The aim of this numerical experiment is to find, among 10 crystals that contain indium, one whose phonon-limited resistivity at 300 K is 10.9 μΩ cm within 2.0 μΩ cm. The phonon-limited resistivity at 300 K is calculated with r2SCAN in the unnamed code, one candidate at a time.

The starting point is the Drude plasma energy of the candidates, taken from earlier calculations and given in the following table.

| candidate | structure | Drude plasma energy (eV) |
|---|---|---|
| In3NiAg | P3m1 | 5.32 |
| InP | rock salt | 6.22 |
| In2Ni3Au | P6/mmm | 5.12 |
| InAu5 | R32 | 7.65 |
| In3Au2 | P-3m1 | 7.63 |
| InNiSn | half-Heusler | 6.92 |
| InPd5 | R32 | 4.83 |
| ZrInNi4 | F-43m | 3.12 |
| In2Pd | antifluorite | 8.19 |
| InAg2Au | P4/mmm | 8.49 |

Among crystals that contain indium, a higher Drude plasma energy has in earlier results mostly gone together with a lower phonon-limited resistivity at 300 K. The search uses this to decide which candidate to try.

The calculation for In3Au2, the first candidate, yields 15.7 μΩ cm.

The result is above the target, so we continue with In2Pd, a candidate with a higher Drude plasma energy (8.19 eV), and obtain 5.9 μΩ cm.

By a straight line through the last two results, the target lies near a Drude plasma energy of 7.90 eV. InAu5 comes closest among the rest (7.65 eV) and gives 9.8 μΩ cm.

This lies within the tolerance around the target of 10.9 μΩ cm, so this crystal is the one sought, found after three runs.